Using SevenNet-l3i5 in SevenNet, we seek the strain along [010] under uniaxial stress for which the mean nearest-neighbour distance of Ba3Ti2SnO9 (Cmm2) comes to 2.1424 Å, allowing a tolerance of 0.0008 Å. Only the settings -1.2, 0, +1.2 and +2.4 % were available for the calculations, and any answer must be drawn from them.

Starting at −1.2 %, the calculation returns 2.1269 Å. The value so far was too low. Because stretching a crystal usually moves its atoms apart, the next run used +1.2 %, which gave 2.1398 Å.

Since the last change was in the right direction but too small, we go further to +2.4 % and obtain 2.1426 Å. That is close enough to the target of 2.1424 Å, and the search is complete after three runs. Interpolated between the calculated settings, the point giving exactly 2.1424 Å lies at about +2.31 %.

Taken together, the runs form the sequence shown in the table below, from first to last.

```
strain (%)  mean nearest-neighbour distance (Å)
−1.2                                     2.1269
1.2                                      2.1398
2.4                                      2.1426
```